This report covers a search among 16 films that contain copper for a surface energy of 1.475 J/m² within 0.050 J/m². Each candidate is calculated separately with EAM in LAMMPS 22 Jul 2025. The candidates and their mean nearest-neighbour distances, as obtained in earlier calculations, are listed here.

```
candidate        crystal structure   film  mean nearest-neighbour distance (Å)
TiAl2Cu(100)                  Imm2  6.8 Å                               2.7062
CoCuAg(010)                 P2_1/m  6.7 Å                               2.5131
Al4NiCu2(11-20)                R3m  4.1 Å                               2.5809
CuAu2(001)                    C2/c  6.8 Å                               2.6546
AlCu3(001)                    Pmmn  4.6 Å                               2.4836
Al7Cu(110)                    Pmmm  6.8 Å                               2.7541
AlCu4(10-11)                  R-3m  9.2 Å                               2.5130
TiAl4Cu(010)                  Amm2  3.9 Å                               2.7303
Fe2NiCu(110)                P4/mmm  3.6 Å                               2.4898
Cu4Au(10-11)                  R-3m  6.9 Å                               2.5083
Co3NiCu(010)                  Imm2  7.1 Å                               2.4869
Al2Cu(100)                  I4/mcm  9.0 Å                               2.5043
Ni3CuPt2(001)                 P2/m  6.2 Å                               2.4942
AlCu(11-20)                WC type  8.4 Å                               2.6126
Zr2Cu(110)                    C2/m  9.0 Å                               2.7555
NiCu2Pt(010)                  C2/m  6.6 Å                               2.4962
```

Among films that contain copper, a larger mean nearest-neighbour distance has mostly gone with a lower surface energy in earlier results, and the search uses this to choose the next candidate.

The search begins with CoCuAg(010), for which the result is 1.414 J/m². Since the result is below target, Ni3CuPt2(001) is chosen for its smaller mean nearest-neighbour distance of 2.4942 Å. It gives 2.559 J/m². A straight line through the two latest points meets the target near a mean nearest-neighbour distance of 2.5121 Å, so AlCu4(10-11) (2.5130 Å) is chosen. Result: 1.348 J/m². Fitting a straight line to the last two results gives a mean nearest-neighbour distance near 2.5110 Å. Cu4Au(10-11), with 2.5083 Å, is closest among those left and returns 1.429 J/m². This crystal meets the target, and no further candidates need to be checked.